This section identifies which of 9 crystals that contain ruthenium has a formation energy of 0.16 eV/atom, within 0.02 eV/atom. We calculated candidates one by one with r2SCAN+SOC in the unnamed plane-wave code. The table gives the mean atomic mass, known beforehand for all candidates.

| candidate | structure | mean atomic mass (u) |
|---|---|---|
| TiRu2Si | Heusler | 69.5 |
| TiIrRuW | P4mm | 131.2 |
| InRuPb | Imma | 141.0 |
| TaAl2Ru | I-4m2 | 84.0 |
| In3Ru2Pb | Pmma | 125.6 |
| Ru2SiGe | P2_1 | 75.7 |
| Al5Ru | Pmmm | 39.3 |
| TiAgRuW | P4mm | 110.2 |
| Pt3Ru2 | R-3m | 157.5 |

Earlier results for crystals that contain ruthenium show that those with a higher mean atomic mass mostly have a higher formation energy. We used this to guide the choice.

The first calculation, for TaAl2Ru, gives −0.39 eV/atom. The result falls short of the target. InRuPb, with its higher mean atomic mass of 141.0 u, gives 0.17 eV/atom. This crystal meets the target of 0.16 eV/atom, and the search ends.